This search determines the share of Co replaced by Ru that gives Co3Rh (P-6m2) a maximum atomic spin moment of 1.120 μB within 0.060 μB. Each run is a PBEsol calculation in VASP 6.6.1. No runs can be made at settings other than 0, 22.2, 55.6 and 77.8 %.

Starting at 77.8 %, the result is 0.512 μB. Starting from an extreme setting gave a value that is too low. That leaves settings on one side only, and the next run, with 55.6 %, gives 1.142 μB.

The value falls inside the tolerance, which ends the search. Exactly 1.120 μB would correspond to about 56.4 %, by interpolation between runs.